At which thickness of a film with (11-20) faces does the mean nearest-neighbour distance of CaSi2 (R-3m) come to 2.5823 Å, within 0.0010 Å? Calculations with SevenNet-0, run in SevenNet, are used to answer this. Only the settings 3.8, 5.7, 7.6 and 9.5 Å can be used for runs.

First, 5.7 Å is tried, giving 2.6060 Å. This is too high. With one run, the direction is not yet known, so a second run is made at 9.5 Å, giving 2.6123 Å. The step went the wrong way, so 3.8 Å, on the other side, is tried next. It gives 2.5829 Å. With this, the target of 2.5823 Å is matched within the tolerance. The search ends here.